One candidate at a time, PBE+D3(BJ) calculations in VASP 6.6.1 give the effective hole mass of 13 sheets that contain tin, until one reaches 4.418 mₑ within 0.060 mₑ. The table lists the minimum direct gap of the candidates, taken from earlier calculations.

```json
[
  {"candidate": "HgSnSe2", "form": "single layer", "minimum direct gap (eV)": 1.392},
  {"candidate": "PtSnSe3S", "form": "2 layers", "minimum direct gap (eV)": 1.037},
  {"candidate": "Sn2Se3S", "form": "3 layers", "minimum direct gap (eV)": 0.781},
  {"candidate": "Sn3PbO4", "form": "single layer", "minimum direct gap (eV)": 2.767},
  {"candidate": "SnIBr", "form": "single layer", "minimum direct gap (eV)": 2.672},
  {"candidate": "GeSn3Se8", "form": "single layer", "minimum direct gap (eV)": 0.527},
  {"candidate": "BaSnF4", "form": "2 layers", "minimum direct gap (eV)": 3.434},
  {"candidate": "GeSn3Se7S", "form": "2 layers", "minimum direct gap (eV)": 0.430},
  {"candidate": "HfSnSe4", "form": "single layer", "minimum direct gap (eV)": 1.046},
  {"candidate": "ZrSnSe3S", "form": "single layer", "minimum direct gap (eV)": 0.995},
  {"candidate": "Hf2Sn2Se5S3", "form": "single layer", "minimum direct gap (eV)": 1.249},
  {"candidate": "SnSe2", "form": "single layer", "minimum direct gap (eV)": 1.112},
  {"candidate": "PtSnSe2S2", "form": "3 layers", "minimum direct gap (eV)": 0.837}
]
```

For sheets that contain tin, earlier results show minimum direct gaps and effective hole masses rising together in most cases, and the choice of candidates follows this. We start with PtSnSe3S, which gives 0.406 mₑ. Since the value falls short of the target, Sn3PbO4 follows, with a larger minimum direct gap (2.767 eV) and a result of 4.393 mₑ. The result meets the target of 4.418 mₑ within tolerance, and the search ends with this crystal after two runs.